Mg4HfSiO8 (C2/m): lattice parameter b against pressure

Task: find the pressure at which Mg4HfSiO8 (C2/m) has a lattice parameter b of 5.9175 Å, within 0.0100 Å. The runs use PBE in VASP. We can run the calculation at 0, 4, 8, 12 and 16 GPa only.

The first run is at 0 GPa. It gives 5.9708 Å.

At this point the value is too high. The next setting follows from a known fact: pressure usually shortens the lattice parameters. So we take 4 GPa. This gives 5.9130 Å.

This is within the tolerance. The search ends.